## Screening crystals that contain chromium by elastic constant C13

Goal: an elastic constant C13 of 115 GPa, within 3 GPa, among 11 crystals that contain chromium. Candidates are calculated singly with PBE in VASP 6.6.1. Before the search, the formation energy of each candidate is known from previous calculations, as listed below.

| candidate | structure | formation energy (eV/atom) |
|---|---|---|
| TiCrC | R3m | −0.378 |
| TiCrN2 | P4/mmm | −1.094 |
| CrAgS2 | R3m | −0.478 |
| ZrCrN2 | P4/mmm | −1.044 |
| HfCrN2 | P4/mmm | −1.112 |
| Cr2CN | P4/mmm | −0.131 |
| NbCr2MoN2 | P4mm | −0.525 |
| TiCrCN | P4/mmm | −0.686 |
| Cs2CrAgCl6 | P-3m1 | −1.418 |
| TaCrC2 | P4/mmm | −0.216 |
| CrSi2 | P6_422 | −0.357 |

Earlier results for crystals that contain chromium show that those with a higher formation energy mostly have a higher elastic constant C13. This guides the choice of the next candidate. First comes ZrCrN2, whose elastic constant C13 is 100 GPa. Below the target: the next choice is NbCr2MoN2, with a higher formation energy of −0.525 eV/atom, giving 136 GPa. The linear estimate from the last two results places the target near a formation energy of −0.828 eV/atom. The closest candidate left is TiCrCN (−0.686 eV/atom), which yields 113 GPa. Its value matches the target of 115 GPa within the tolerance, so this is the crystal we were looking for.